Which of 11 crystals of space group P4/mmm has an effective electron mass of 0.13 mₑ, within 0.02 mₑ? The effective electron mass is calculated for one candidate at a time with PBE in GPAW 26.7.0.

The candidates and their band gaps, as found in earlier calculations, are these:

| candidate | band gap (eV) |
|---|---|
| Sr2InAgO4 | 1.143 |
| RbKSn2I6 | 0.425 |
| YAlN2 | 0.341 |
| CsRbPb2Br6 | 1.718 |
| K2SrSnCl6 | 1.704 |
| ZrGe2SnO6 | 1.525 |
| LaAl2BiO6 | 2.873 |
| Mg2TaAlO6 | 1.734 |
| Hf2SeSCl4 | 0.921 |
| Mg2HfTiO6 | 0.630 |
| Ba2Hf3PbO9 | 3.374 |

Among crystals of space group P4/mmm, a larger band gap has mostly gone with a larger effective electron mass in earlier results, and the search uses this.

1. We begin with Ba2Hf3PbO9. Its effective electron mass comes out as 0.92 mₑ.
2. Since the value exceeds the target, YAlN2 follows, with a smaller band gap of 0.341 eV. It yields 0.07 mₑ.
3. The last two results, joined by a straight line, reach the target at a band gap of about 0.555 eV. Next comes Mg2HfTiO6, the closest left at 0.630 eV, which gives 0.27 mₑ.
4. Based on a straight line through the last two values, the target lies at a band gap of approximately 0.428 eV. The closest candidate not yet calculated is RbKSn2I6, at 0.425 eV, and its result is 0.09 mₑ.

No crystal meeting the condition was found in four runs. Taken together with the guiding rule, the results narrow the wanted band gap to the interval between 0.425 eV and 0.630 eV. The untried candidates all lie outside it, so the search ends. The closest value obtained was 0.09 mₑ, for RbKSn2I6.